At which share of Al replaced by Ga does the volume per atom of Al2Au (antifluorite) come to 18.50 Å³, within 0.05 Å³? We run r2SCAN calculations in VASP to find out. At present the workflow accepts just the settings 0, 37.5, 50, 75 and 100 %.

At 50 %, the first calculation yields 18.25 Å³.

We are below the target, but one result cannot show the direction. A second run at 100 % gives 18.96 Å³.

A straight line through the last two runs reaches the target at about 68 %. The nearest available setting is 75 %, and it gives 18.47 Å³.

This falls within the tolerance, which completes the search in three runs.